## Finding the biaxial strain in the (001) plane that gives Al5GaAs6 (Pmm2) a chosen mean nearest-neighbour distance

Our target is a mean nearest-neighbour distance of 2.439 Å for Al5GaAs6 (Pmm2), within 0.002 Å. We vary the biaxial strain in the (001) plane and calculate each setting with PET-OMat-S+D3(BJ) in UPET. We restrict the search to -3, -1.5, 0, +1.5 and +3 %, since these are the only settings at which a run is possible.

Our first setting is 0 %. It gives 2.455 Å. So far the result is too high. We know that stretching a crystal usually moves its atoms apart. This points us to −3 %, and the run there gives 2.431 Å. A straight line through the last two runs reaches the target at about −2.0 %. The nearest available setting is −1.5 %, which gives 2.443 Å. The search ends without a match. Between the neighbouring settings −3 % and −1.5 % the result crosses 2.439 Å, yet both miss the tolerance. −1.5 % gives the nearest value, 2.443 Å, and the crossing lies at about −2.0 % by linear interpolation.

The table below lists every run described above, in the order in which we made them.

| strain (%) | mean nearest-neighbour distance (Å) |
|---|---|
| 0 | 2.455 |
| −3 | 2.431 |
| −1.5 | 2.443 |